**Target shear modulus within a group of crystals that contain barium**

Search over 13 crystals that contain barium for a shear modulus of 66.40 GPa, within 2.00 GPa. Method: PET-OMat-S. Program: UPET. One candidate per run.

Earlier calculations give the volume per atom of each candidate:

| candidate | structure | volume per atom (Å³) |
|---|---|---|
| Ba2SiGe3 | C222_1 | 28.19 |
| BaCrO3 | cubic perovskite | 12.63 |
| Ba3NaP | P6_3/mmc | 55.12 |
| BaSrRu2O6 | Fm-3m | 12.92 |
| BaZrGa2O6 | P4/mmm | 11.76 |
| BaMg2Bi2 | P-3m1 | 35.16 |
| BaZrNi10 | P6/mmm | 13.82 |
| Ba2SrCaLi4Bi4 | C2/m | 30.81 |
| Ba3SrPb4 | Cm | 41.68 |
| Ba4SeS3 | Pm-3m | 34.60 |
| Ba2LaAl3O9 | P-3m1 | 11.93 |
| Ba2Pd4Ge3P | P4mm | 21.18 |
| BaZn4Pb7S12 | Pm | 25.00 |

For crystals that contain barium, earlier results indicate that the shear modulus is mostly lower where the volume per atom is larger. The search uses this to decide which candidate to try.

Ba2Pd4Ge3P is calculated first. It gives 34.54 GPa. Too low. Next is a crystal with a smaller volume per atom, BaZrGa2O6 at 11.76 Å³. Result: 88.52 GPa. The last two results, joined by a straight line, point to a volume per atom of about 15.62 Å³. BaZrNi10, at 13.82 Å³, is the closest left. It gives 57.31 GPa. That is too low. So the next candidate has a smaller volume per atom: Ba2LaAl3O9, with 11.93 Å³. It gives 72.52 GPa. Too high. Next is a crystal with a larger volume per atom, BaSrRu2O6 at 12.92 Å³. Result: 67.23 GPa. This crystal meets the target. Done.